Question: which of 8 crystals of three elements has a band gap of 3.028 eV, within 0.100 eV? Band gap was calculated one candidate at a time with PBE+D4 in VASP. The structures had been relaxed with r2SCAN beforehand. The table lists the candidates and their mean atomic mass, which is known in advance.

| candidate | structure | mean atomic mass (u) |
|---|---|---|
| NaHO | P2_1/m | 13.33 |
| SrMgO2 | Pnma | 35.98 |
| ZnCdTe2 | P3m1 | 108.25 |
| Ga3Sb2As | P3m1 | 87.94 |
| CsRbO2 | Imm2 | 62.59 |
| Ga2HgS4 | Ama2 | 66.90 |
| GaAg6Sb | Pmm2 | 104.84 |
| SrZnO2 | Pnma | 46.25 |

For crystals of three elements, previous results show a trend: higher mean atomic mass, mostly smaller band gap. The choice of candidates follows it.

First candidate: Ga2HgS4, with a band gap of 0.711 eV. That is below target. Next is NaHO, with a lower mean atomic mass of 13.33 u. Result: 3.082 eV. This crystal meets the target within the tolerance. Total: two runs.